### Matching a target density in Ru (hcp) by varying the pressure

The pressure is sought at which the density of Ru (hcp) reaches 12.716 g/cm³, within 0.040 g/cm³. This is answered by calculations with GFN1-xTB in tblite 0.8.0. No settings other than 0, 4, 8, 12 and 16 GPa can be used for the runs.

The first run is made at 0 GPa. It gives 11.937 g/cm³. The present value is too low. The side to search is set by a known relation: pressure raises the density. Accordingly 4 GPa is used. It yields 12.150 g/cm³. The target is placed at about 14.6 GPa by a straight line through the last two runs. The run at 16 GPa, the nearest setting, gives 12.699 g/cm³. This is within the tolerance, and the search ends.